Here the candidates are 12 crystals that contain zirconium, and the target is a refractive index of 3.01 within 0.03. We compute it with PBE in VASP for one crystal at a time. From earlier calculations we have the following values of minimum direct gap for the candidates.

| candidate | minimum direct gap (eV) |
|---|---|
| ZrHfPb2O6 (Cm) | 3.07 |
| Li2ZrN2 (P-3m1) | 2.38 |
| ZrTiO4 (P-42_1m) | 2.37 |
| Zr3Si3N8 (R3) | 2.44 |
| Ca2ZrTiO6 (Pmm2) | 3.15 |
| ZrHfTiSiO8 (I-4m2) | 3.66 |
| NaZr2BiO6 (P4mm) | 2.82 |
| Ba2ZrO4 (I4/mmm) | 3.24 |
| Ba3ZrSn2O9 (P4/mmm) | 1.55 |
| ZrSi5C6 (P31m) | 1.40 |
| BaSrZr2O6 (Amm2) | 3.52 |
| Zr3GeO8 (Cmmm) | 2.26 |

For crystals that contain zirconium, earlier results suggest a simple rule: a larger minimum direct gap usually means a lower refractive index. We let this rule steer the search.

1. For ZrHfPb2O6, the first crystal we calculate, the refractive index is 2.41.
2. As the value falls short of the target, the next candidate is chosen with a smaller minimum direct gap. This is Ba3ZrSn2O9 (1.55 eV), which yields 2.20.
3. The value for Ba3ZrSn2O9 departs from the target, contrary to the guide. The minimum direct gap is evidently not the only thing that matters, so we keep searching. With the value too low, the next choice is ZrSi5C6, which has a smaller minimum direct gap of 1.40 eV and gives 3.02.

This crystal matches the target of 3.01, and the search ends after three runs.